The aim is to find the thickness of a film with (111) faces that brings the ionisation energy of Li2S (antifluorite) to 4.887 eV within 0.005 eV. We calculate this with LDA in ABINIT 10.8.3. We use crystal structures that were previously relaxed with PBEsol. We compute this quantity only at 6.6, 9.9, 13.1 and 16.4 Å.

The first run, at 13.1 Å, gives 4.803 eV.

A second run at 6.6 Å gives 4.888 eV. It is needed because the first value is too low and one run does not show which way to move. This run satisfies the tolerance and completes the search.